Which of 10 crystals of space group P-6m2 has a density of 12.3 g/cm³, within 0.3 g/cm³? Runs with PBEsol in VASP test one candidate at a time. The table gives the known mean atomic mass of each candidate.

| candidate | mean atomic mass (u) |
|---|---|
| Co3Rh | 69.9 |
| Hf4AlGaC2 | 104.3 |
| Ti3TaCN3 | 47.3 |
| Sc2AgSnN4 | 46.6 |
| AlCu3 | 54.4 |
| Mg3SeS2 | 36.0 |
| Al3Hg | 70.4 |
| HfTaNi6 | 88.9 |
| Cu6PtRh | 84.9 |
| InPd4Bi | 124.9 |

Earlier data on crystals of space group P-6m2: mean atomic mass and density mostly rise together. So a higher mean atomic mass points to a higher density. This guides the selection. The search starts with Mg3SeS2. Result: 3.2 g/cm³. This is too low. The next choice is InPd4Bi, whose mean atomic mass is higher, at 124.9 u. It gives 12.1 g/cm³. It matches 12.3 g/cm³ within the tolerance. The search ends with this crystal.